## What share of Co replaced by Rh gives Co3Ir (Pmm2) the density we are after

To find the share of Co replaced by Rh at which Co3Ir (Pmm2) has a density of 13.6 g/cm³ (within 0.1 g/cm³), I did a series of PET-OMat-S runs with UPET. We can run at 0, 33.3, 66.7 and 100 %, but not at anything in between or beyond those.

A first calculation at 66.7 % came out at 14.0 g/cm³. That is above the target. To see which way the value moves, a second run was needed, and at 100 % it gave 14.6 g/cm³.

Drawing a straight line through the last two results gives about 44 % for the target. The closest setting I could use was 33.3 %, and there the result was 13.6 g/cm³. That falls within the tolerance, so no further runs were needed.